# Search over strain along [111] under uniaxial stress for a wanted uniaxial stress of Ba2ZrSnO6 (Fm-3m)

It was to be found at which strain along [111] under uniaxial stress the uniaxial stress of Ba2ZrSnO6 (Fm-3m) comes to -1.642 GPa, within 0.300 GPa. For this, calculations were run with PET-OMAD-S in UPET 0.3.1. Only -1.5, -0.75, +0.75 and +1.5 % are available as settings for these runs.

At +0.75 %, the first run gave 1.585 GPa. Because the result so far was too high and more stretching needs more tensile stress, -1.5 % was chosen next. It gave -3.348 GPa. A straight line through the last two runs reaches the target at about -0.72 %. The nearest available setting, -0.75 %, was run next and gave -1.634 GPa. With this result the target of -1.642 GPa is reached within the tolerance, and the search was ended after three runs.